A search among single layers for a given effective electron mass

This section reports on a search among 11 single layers for one with an effective electron mass of 0.14 mₑ, with a tolerance of 0.02 mₑ. Each candidate is calculated in turn with GLLB-SC in GPAW. Prior to these calculations, the crystal structures had been relaxed with PBE.

Earlier calculations give the following values of the band gap for the candidates.

```
candidate      band gap (eV)
ScBiSb2Te4Se2           1.48
YInSe2Cl2               4.19
Mg2SiSe6S               2.51
ZrS2                    2.43
YInS2Cl2                5.02
ZrSeS                   1.46
In2NCl                  1.69
BiSb3Se6                1.24
SnSeS                   1.81
Mg2SnSe6S               2.86
Cu2WSe2S2               2.20
```

The choice among the candidates draws on earlier results for single layers, in which those with a larger band gap mostly also have a larger effective electron mass.

The search started from ZrS2, for which the calculated effective electron mass is 0.54 mₑ. As the value is too high, the search moved to a smaller band gap, taking BiSb3Se6 (1.24 eV). The outcome was 0.14 mₑ. This crystal is therefore the one sought, and the search is concluded after two runs.